My question here is simple: what pressure brings the volume per atom of LiBiO3 (R-3c) to 11.90 Å³, give or take 0.03 Å³? To find out, I ran revTPSS calculations in VASP 6.6.1. Only the following settings could be computed: 0, 2.5, 5 and 7.5 GPa.

I started at 0 GPa and got 12.16 Å³. So far the value was too high. It is well established that pressure lowers the volume per atom, so the next setting to try was 2.5 GPa, and it gave 11.91 Å³. This falls within the tolerance, and I stopped there.